Our question concerns GaN (wurtzite): which biaxial strain in the (0001) plane yields a volume per atom of 11.554 Å³ within 0.030 Å³? We proceed by running PBEsol calculations in VASP. Calculations are available only at -1.5, -0.75, 0, +0.75 and +1.5 %, so the answer has to be one of these settings.

The first run, at 0 %, gives 11.360 Å³. With the value too low, the relevant fact is that stretching a crystal usually gives it more volume. Accordingly the next run uses +1.5 %, giving 11.618 Å³.

The target is bracketed by 0 % and +1.5 %, so we run at +0.75 % next and find 11.488 Å³. Here the search finds no suitable setting. 11.554 Å³ falls between the results of +0.75 % and +1.5 %, two neighbouring settings, and both lie outside the tolerance. The closest result is that of +1.5 %, namely 11.618 Å³, and a linear interpolation suggests +1.13 %.

For reference, the table below gathers all the runs, in the order in which they were made.

```json
[
  {"strain (%)": 0, "volume per atom (Å³)": 11.360},
  {"strain (%)": 1.5, "volume per atom (Å³)": 11.618},
  {"strain (%)": 0.75, "volume per atom (Å³)": 11.488}
]
```